The search described here concerns the pressure at which the mean nearest-neighbour distance of LaAgO3 (cubic perovskite) attains 2.2022 Å, allowing a deviation of 0.0030 Å. It relies on calculations with SevenNet-l3i5, run in SevenNet 0.13.0. Calculations can be performed only at the following settings: 0, 5, 10 and 15 GPa.

The starting point is 0 GPa, which gives 2.2238 Å. The result so far is too high. The relation that pressure usually brings the atoms closer together determines the side on which the search continues, and the calculation at 10 GPa yields 2.1827 Å. The last two runs, joined by a straight line, indicate the target at roughly 5.3 GPa. The closest setting that can be used is 5 GPa, where the result is 2.2019 Å. The result is therefore close enough to the target of 2.2022 Å, and the search ends after three runs.